This page records a search for the share of Se replaced by Te at which the band gap of Zn2Cd2SeS3 (P3m1) comes to 1.55 eV, with a tolerance of 0.05 eV. All runs use HSE06@PBE in GPAW 26.7.0. Before these calculations, all structures had been relaxed using r2SCAN. We can run calculations at 0, 33.3, 66.7 and 100 % and at no other settings.

We start at 33.3 %, which gives 1.90 eV. The value is too high, but one run alone does not tell us which way to move. A second run at 100 % gives 1.14 eV. A linear estimate from the last two runs gives about 64 %. The nearest setting we can use is 66.7 %, and it yields 1.55 eV. That is within the tolerance, and the search is complete.